## A target minimum direct gap among crystals of space group I-43m

We have 9 crystals of space group I-43m and want one whose minimum direct gap is 3.166 eV, plus or minus 0.070 eV. One candidate at a time, we calculate it with r2SCAN in VASP.

Each candidate's formation energy is already known from earlier calculations, and the table shows them.

| candidate | formation energy (eV/atom) |
|---|---|
| Na3AsS4 | -0.937 |
| TaTl3O4 | -1.688 |
| Li3SbS4 | -0.857 |
| Na3TaS4 | -1.328 |
| Na3AsSe4 | -0.852 |
| Na3SbO4 | -1.668 |
| K3SbS4 | -1.070 |
| Na3SbS4 | -0.946 |
| Na3SbSe4 | -0.886 |

We can lean on what is known for crystals of space group I-43m. There, those with a higher formation energy have mostly shown a smaller minimum direct gap, and this guides the choice.

We start with Na3SbSe4, and its minimum direct gap comes out at 1.418 eV. The result is below the target, so we pick a crystal with a lower formation energy, namely TaTl3O4 at -1.688 eV/atom, and get 3.162 eV. This is close enough to the target of 3.166 eV, so the search can stop with this crystal.